## Finding a crystal with a given formation energy among crystals that contain gallium

The target is a formation energy of −1.74 eV/atom, with a tolerance of 0.08 eV/atom, and the candidates are 15 crystals that contain gallium. Their formation energy is calculated one by one with SevenNet-l3i5 in SevenNet. The volume per atom of each candidate, known from earlier calculations, is listed in the table below.

```
candidate           structure  volume per atom (Å³)
GaCuO2                   R-3m                 11.35
Na3Ga2Tl3N6               P-6                 16.20
GaInCd2O5            P6_3/mmc                 14.13
AlGa3Sb2As2             P-4m2                 26.78
GaBiO3       cubic perovskite                 11.82
ScAlGaN3                 Cmmm                 10.08
AlGaO3       cubic perovskite                  9.84
GaCu2IN2                I-4m2                 14.09
Sc2GaN3                 P-3m1                 10.94
Ga2O3                    Pbcn                  9.81
Ga6InSb5N2                R3m                 24.61
Al2GaBi3                 Imm2                 33.75
Ga4C                     R-3m                 19.59
Mg2Al3GaO8               R-3m                 10.00
GaCu2Bi                 P-6m2                 18.98
```

Earlier results for crystals that contain gallium indicate that a larger volume per atom mostly goes together with a higher formation energy. The choice of candidates was based on this.

Starting with Ga4C, the calculated formation energy is 0.20 eV/atom. The value exceeds the target, and the search therefore moves to a smaller volume per atom. For Ga2O3, with a volume per atom of 9.81 Å³, the result is −1.76 eV/atom. This crystal therefore meets the target of −1.74 eV/atom, and no further candidates need to be examined.